### Pressure as a means of setting the density of Zr (hcp)

For Zr (hcp), the pressure is sought that yields a density of 6.961 g/cm³, with a tolerance of 0.020 g/cm³. Answers are obtained from PET-OMAD-S calculations carried out with UPET. Runs could be performed exclusively at 0, 1.5, 3 and 4.5 GPa, and no intermediate settings were considered.

An initial calculation at 0 GPa yields 6.745 g/cm³. The current value is too low. As pressure raises the density, the appropriate next setting is 1.5 GPa, for which the calculation returned 6.860 g/cm³. From a linear estimate through the last two points, the target is expected near 2.8 GPa. We therefore run at 3 GPa, the closest available setting, and obtain 6.970 g/cm³. This value lies within the tolerance, and the search therefore ends after three runs.